Candidates from a set of 9 crystals that contain aluminium are calculated in turn, with PBEsol in VASP, until one has a formation energy within 0.030 eV/atom of -0.142 eV/atom.

For all candidates, the mean atomic mass is known in advance. The values are as follows.

```
candidate     structure  mean atomic mass (u)
GaAl3As4           Pmm2                    56
LiAl2Ag2         P4/nmm                    55
ScAlCO           P6_3mc                    25
Al2Ru5             R-3m                    80
Al5Sb3P2            R3m                    56
AlGaInBiSb4        Aem2                   113
AlCuSeS      I2_12_12_1                    50
LiAlCu2         Heusler                    40
CaAl2            I4/mmm                    31
```

In earlier results for crystals that contain aluminium, the mean atomic mass and the formation energy mostly rise together: a higher mean atomic mass comes with a higher formation energy. The search uses this.

Starting with AlCuSeS, the result is -0.714 eV/atom. This is too low, so a crystal with a higher mean atomic mass is next: Al2Ru5, with 80 u. It gives -0.023 eV/atom. The value lies above the target. Next comes GaAl3As4, which has a lower mean atomic mass, namely 56 u, and gives -0.122 eV/atom. The calculation for GaAl3As4 gives -0.122 eV/atom, which meets the target.